The target is a mean nearest-neighbour distance of 2.326 Å, within 0.020 Å, among 9 crystals that contain aluminium. Calculations with LDA in VASP were done for one candidate at a time. The table below gives the mean atomic mass of every candidate, which was known beforehand.

```
candidate           mean atomic mass (u)
Al2BAsP2 (P3m1)                       34
AlGa3In2Sb6 (P3m1)                   100
Al2InSbAs4 (Pm)                       74
LaScAlBiO6 (R3)                       52
Al3In2As5 (R3m)                       69
Al2PtIr (Heusler)                    110
Al3NiRu2 (Cmmm)                       57
AlGa4P5 (R3m)                         46
AlGa3Sb4 (Amm2)                       90
```

For crystals that contain aluminium, earlier results suggest that a higher mean atomic mass usually goes with a larger mean nearest-neighbour distance. This trend helped to decide which candidate to try next.

The first candidate is Al3NiRu2, and its mean nearest-neighbour distance comes out as 2.505 Å. The value is above the target, so the next candidate has a lower mean atomic mass. This is Al2BAsP2 (34 u), which gives 2.208 Å. The last two results give a linear estimate of about 43 u for the mean atomic mass. Among those left, AlGa4P5 comes nearest at 46 u, and its result is 2.338 Å. This is close enough to 2.326 Å to meet the tolerance, so this crystal is the one that was wanted.